# Finding the biaxial strain in the (0001) plane that gives MoN (NiAs type) a chosen volume per atom

Using Quantum ESPRESSO with PBEsol, we search for the biaxial strain in the (0001) plane at which MoN (NiAs type) reaches a volume per atom of 9.862 Å³, within 0.020 Å³. Calculations are available only at the following settings: 0, +0.75, +1.5 and +2.25 %.

The search begins at +1.5 %, where the result is 9.965 Å³. The value so far is too high. Since stretching a crystal usually gives it more volume, the next setting should lie on the side this indicates, so we try +0.75 %. It gives 9.859 Å³. With this, the target of 9.862 Å³ is met within the tolerance, and the search is complete. Interpolated between the runs, the value would equal 9.862 Å³ at about +0.771 %.